Sought here is the biaxial strain in the (0001) plane that gives Zn3CdHgS5 (R3m) a strain normal to the plane of 0.54 % within 0.10 %. The values come from PET-OMat-S in UPET. Sampling is restricted to -1.6, -0.8, +0.8 and +1.6 %, with nothing in between.

With +1.6 % as the starting point, the value is -1.06 %. The value so far is too low. Since a crystal that is stretched in a plane usually gets thinner across it, the next run moves to -0.8 %, which gives 0.52 %. The target of 0.54 % is met within the tolerance, and the search is complete after two runs.